Target: a mean nearest-neighbour distance of 2.9089 Å for ScAl3 (Cu3Au type), within 0.0020 Å. The setting varied is biaxial strain in the (001) plane, and each run uses PBE in VASP 6.6.1. No settings other than -1.5, -0.75, 0, +0.75 and +1.5 % are available for calculation.

At -1.5 %, the first result is 2.8602 Å. Because stretching a crystal usually moves its atoms apart, a value that is too low points towards -0.75 %. That setting yields 2.8820 Å. Drawing a straight line through the last two results gives about +0.18 %, so the next run is at 0 %, the nearest setting. It gives 2.9038 Å. The last step went the right way but not far enough, so the next run is at +0.75 %. It gives 2.9094 Å. That is close enough to 2.9089 Å, and the search finishes here. By interpolation between the runs, the setting for exactly 2.9089 Å is about +0.683 %.